The target is a density of 4.25 g/cm³ for MgSe (rock salt), within 0.03 g/cm³, and the setting to be found is the pressure. All runs use PBEsol in the unnamed plane-wave code. Only the settings -1, 0, 1.8 and 18 GPa can be used for the calculations.

At -1 GPa, the first calculation gives 4.17 g/cm³. The value so far is too low. Since pressure raises the density, the next run moves to 1.8 GPa, which gives 4.35 g/cm³.

Drawing a straight line through the last two results gives about 0.2 GPa for the target. The closest setting that can be run is 0 GPa. It gives 4.24 g/cm³. That result is close enough to 4.25 g/cm³, and the search stops.